Finding the isotropic strain that gives AlRu (CsCl type) the wanted pressure

Using PBE in the unnamed plane-wave code, we look for the isotropic strain at which the pressure of AlRu (CsCl type) equals 3 GPa to within 1 GPa. Keep in mind that calculations are available only at -3, -2.5, -2, -1.5, -1, -0.5, +0.5, +1, +1.5, +2, +2.5 and +3 %, so the answer has to be one of these settings.

The first run, at -3 %, gives 23 GPa. So far the result is too high. Recall that compressing the lattice raises the pressure. Following that, we try -0.5 % next and obtain 3 GPa. The result lies within the tolerance, and we are done.